Shear modulus as a selection criterion within crystals that contain magnesium

This section describes a search among 11 crystals that contain magnesium for a shear modulus of 43 GPa, within a tolerance of 3 GPa. Each candidate was calculated in turn with MACE-MPA-0 as implemented in MACE. The table below gives the formation energy for each candidate, as obtained in earlier calculations.

| candidate | structure | formation energy (eV/atom) |
|---|---|---|
| MgSiAs2 | Pna2_1 | −0.31 |
| Mg3Ni3P4 | P-43m | −0.41 |
| Mg2ZnCu3 | R-3m | −0.18 |
| MgHfFe2Pt2 | Imm2 | −0.52 |
| Mg2HfTiO6 | R3 | −3.22 |
| Mg2GeO4 | P-3m1 | −2.43 |
| Mg3Zn2O5 | C2/m | −2.28 |
| MgZnO2 | P4/mmm | −2.14 |
| Mg3CO | Cmme | −0.56 |
| MgHg3S3O | P3m1 | −0.54 |
| Mg2ZnCdO4 | C2 | −2.02 |

Among crystals that contain magnesium, a higher formation energy mostly goes with a lower shear modulus, according to earlier results. This guides which candidate to try next. The first candidate is Mg2ZnCdO4, whose shear modulus comes out as 66 GPa. This is too high, so the next candidate should have a higher formation energy. We chose Mg3CO, with a formation energy of −0.56 eV/atom, which gives 60 GPa. Too high a value calls for a higher formation energy. The next candidate is Mg2ZnCu3, at −0.18 eV/atom, and it gives 42 GPa. This crystal is the one we were looking for, and the search ends here.